Biaxial strain in the (0001) plane needed for a given density in MoSe2 (P6_3/mmc)

Calculations with PBE+D3(BJ), run in GPAW 26.7.0, were used to find the biaxial strain in the (0001) plane that brings the density of MoSe2 (P6_3/mmc) to 7.265 g/cm³, allowing a deviation of 0.020 g/cm³. For this question the available runs cover -1.5, -0.75, 0, +0.75 and +1.5 % only.

The search begins at +0.75 %, where the result is 7.054 g/cm³. The value so far is too low, and since stretching a crystal usually lowers its density, the next setting to try is 0 %, which gives 7.142 g/cm³.

A straight line through the last two runs reaches the target at about -1.05 %. The nearest available setting is -0.75 %, which gives 7.224 g/cm³. Still short of the target after a step in the right direction, the next run goes on to -1.5 % and gives 7.311 g/cm³. Between the neighbouring settings -1.5 % and -0.75 % the result passes the target of 7.265 g/cm³, but neither of them lands within the tolerance. The best available is -0.75 %, which gives 7.224 g/cm³, and a straight line drawn between the two results meets the target at about -1.10 %.